The task was to set the biaxial strain in the (100) plane so that Hf5Nb3C8 (P4/mmm) had a strain normal to the plane of 0.81 %, within 0.08 %. Calculations with PBEsol in VASP 6.6.1 answered it. The answer had to come from runs at -1.5, -0.75, +0.75 and +1.5 %. Those were the only settings allowed.

A first run at +1.5 % came out at -0.78 %. We had a value that was too low. The physics was clear: a crystal that is stretched in a plane usually gets thinner across it. So +0.75 % came next. Its result was -0.40 %. We drew a straight line through the last two results. It hit the target near -1.64 %. We ran the closest setting, -1.5 %, and got 0.86 %. The run at -1.5 % gave 0.86 % and met the target. We stopped after three runs.